Matching a set in-plane stress for Al3Ga5N8 (Cm) by varying the biaxial strain in the (001) plane

To find the biaxial strain in the (001) plane giving Al3Ga5N8 (Cm) an in-plane stress of −5.48 GPa (tolerance 1.00 GPa), a series of MACE-MPA-0 calculations was carried out in MACE. The settings open to calculation are limited to -2.4, -1.2, +1.2 and +2.4 %.

A first run at +2.4 % yields 9.14 GPa. At this stage the result is too high. It is known that more stretching needs more tensile stress, so the search moved to +1.2 %, which gave 4.69 GPa.

A linear estimate from the last two runs puts the target at roughly −1.5 %. The closest setting available is −1.2 %, and it gives −5.11 GPa. The result is within the tolerance, and no further runs are needed.